**Finding the biaxial strain in its plane that gives ZnCdP2S6 (single layer) a chosen minimum direct gap**

Which biaxial strain in its plane gives ZnCdP2S6 (single layer) a minimum direct gap of 2.54 eV? We accept any result within 0.02 eV. To find out, we run PBE calculations in VASP 6.6.1. Only the following settings can be chosen for a run: -2, -1, 0, +1 and +2 %.

Our starting point is 0 %. There the calculation gives 2.45 eV. The target is higher than this. With only one run, the direction is unknown. So we also calculate at +1 %, which yields 2.35 eV. From the last two runs, a linear estimate gives about -0.9 %. The nearest available setting is -1 %. It yields 2.54 eV. This value lies within the tolerance. The search ends after three runs.